## Screening of crystals of space group Cm by band gap

A crystal with a band gap of 1.03 eV, to within 0.10 eV, is to be found among 11 crystals of space group Cm. Each candidate is calculated in turn with PBEsol in SIESTA 5.4.2. All calculations were performed on structures previously relaxed with r2SCAN. The candidates are listed below together with their known mean atomic mass.

```
candidate     mean atomic mass (u)
WMoSi2Ge2                       80
TaNb3N5                         59
Sc3AlB2N6                       22
Y2ScGaN4                        44
Si10GeSn                        39
Zr4HfPd2WSi8                    73
YScIn2N4                        52
Ga2B3P2N3                       28
MgZn6SnO8                       41
Sc2SiGeO7                       28
Ta2O5                           63
```

Among crystals of space group Cm, a higher mean atomic mass has mostly been found together with a smaller band gap in earlier results, and the selection was guided accordingly.

The first candidate is TaNb3N5, and its band gap comes out as 0.00 eV. With the result too low, Y2ScGaN4 is taken next, as its mean atomic mass of 44 u is lower. It gives 0.67 eV. A straight line through the last two results puts the target at a mean atomic mass of about 36 u. Of the remaining candidates, Si10GeSn comes closest with 39 u, and it gives 0.37 eV. With Si10GeSn, the search moves away from the target, contrary to the rule of thumb. The mean atomic mass is therefore not decisive on its own. The search is continued. A crystal with a lower mean atomic mass is required, as the last value is too low. Ga2B3P2N3, whose mean atomic mass is 28 u, yields 1.08 eV. The target of 1.03 eV is matched within the tolerance by this crystal, and the search was closed after four runs.